Which of 10 films with (110) faces has a density of states near the Fermi level of 0.33 states/eV per atom, within 0.04 states/eV per atom? The density of states near the Fermi level is calculated with optB88-vdW in CP2K 2026.2, one candidate at a time.

From earlier calculations, the mean nearest-neighbour distance is known for every candidate:

```
candidate      crystal structure                     film  mean nearest-neighbour distance (Å)
Zr2Ta3C5(110)                  –   8 Å, Zr at the surface                               2.0638
CuPd2(110)                     –   8 Å, Cu at the surface                               2.5985
NaBi(110)                 P4/mmm                   12.2 Å                               3.4048
Sc2InS3(110)                   –  11 Å, In at the surface                               2.5875
AlNi(110)              CsCl type                    8.2 Å                               2.4457
TaC(110)               rock salt                    9.5 Å                               2.1673
LuSc2S3(110)                   –  11 Å, Lu at the surface                               2.5743
Pd(110)                        –   8 Å, Pd at the surface                               2.7334
Ta3Nb2C5(110)                  –   8 Å, Nb at the surface                               2.0492
ScS(110)                       –  11 Å, Sc at the surface                               2.5337
```

In earlier results for films with (110) faces, crystals with a larger mean nearest-neighbour distance mostly show a higher density of states near the Fermi level, and the candidates are chosen accordingly.

1. First, LuSc2S3(110) is calculated, giving 0.59 states/eV per atom.
2. AlNi(110) follows, as its mean nearest-neighbour distance of 2.4457 Å is smaller and the last result was too high. The result is 0.50 states/eV per atom.
3. Drawing a straight line through the last two results points to a mean nearest-neighbour distance of about 2.2028 Å. TaC(110), with 2.1673 Å, is nearest among those left and gives 0.38 states/eV per atom.
4. From a linear estimate through the last two results, the target lies near a mean nearest-neighbour distance of 2.0513 Å. The closest remaining candidate is Ta3Nb2C5(110), at 2.0492 Å, giving 0.36 states/eV per atom.

The search is complete, since this crystal's result is within the tolerance.